We look for a crystal with a band gap of 3.729 eV within 0.200 eV among 12 crystals of four elements. Each candidate gets its own r2SCAN calculation in GPAW. The structures come from a prior relaxation with PBEsol. We start from the known mean atomic mass of all candidates:

| candidate | structure | mean atomic mass (u) |
|---|---|---|
| KNa2BiF6 | Fm-3m | 40.8 |
| BaHf2PbO6 | Pmm2 | 79.8 |
| YTaGe2O8 | I-4 | 45.3 |
| SiGeN2O | Cm | 28.9 |
| K3LiCr2O8 | P-3m1 | 25.4 |
| Li2HfMoO4 | P-6m2 | 44.0 |
| ZrTiWC | P-6m2 | 83.7 |
| InBSbAs | P3m1 | 80.6 |
| KLi3GeO4 | P-1 | 21.8 |
| ZrHf2GeO8 | C2/m | 54.1 |
| LaLuAl2O6 | R32 | 46.4 |
| MgCd3Te2Se2 | Pm | 96.8 |

To choose candidates, we use a trend from earlier results: among crystals of four elements, a higher mean atomic mass mostly comes with a smaller band gap. First we compute ZrTiWC and find a band gap of 0.000 eV. The result falls short of the target. Next comes KNa2BiF6, whose mean atomic mass is lower at 40.8 u, and it yields 3.793 eV. The result satisfies the target 3.729 eV, so the search ends here. It takes two runs.